Among 15 crystals that contain yttrium, one with a bulk modulus of 103.04 GPa within 5.00 GPa is sought. optB88-vdW calculations in CP2K, one candidate at a time. Earlier calculations give the volume per atom of each candidate:

| candidate | structure | volume per atom (Å³) |
|---|---|---|
| YIn | CsCl type | 26.57 |
| YPd2Sn | Heusler | 19.94 |
| YZn | CsCl type | 22.74 |
| YAg | CsCl type | 24.00 |
| YGaN2 | P-4m2 | 15.04 |
| YIn3 | Cu3Au type | 25.25 |
| YCd | CsCl type | 26.28 |
| Y2Ge2Te5 | P-3m1 | 32.15 |
| YScAlN3 | P3m1 | 11.54 |
| YS | rock salt | 20.94 |
| YH2 | fluorite | 11.51 |
| YAl | CsCl type | 23.46 |
| YPb3 | Cu3Au type | 30.12 |
| YAlInN3 | P3m1 | 12.20 |
| YB6 | Pm-3m | 9.79 |

The search is guided by earlier results for crystals that contain yttrium: where the volume per atom is larger, the bulk modulus is mostly lower.

For YAg, the first candidate, bulk modulus is 71.45 GPa. Since the result falls short, the next pick has a smaller volume per atom: YPd2Sn at 19.94 Å³, yielding 106.06 GPa. This crystal is the one looked for, and the search ends here.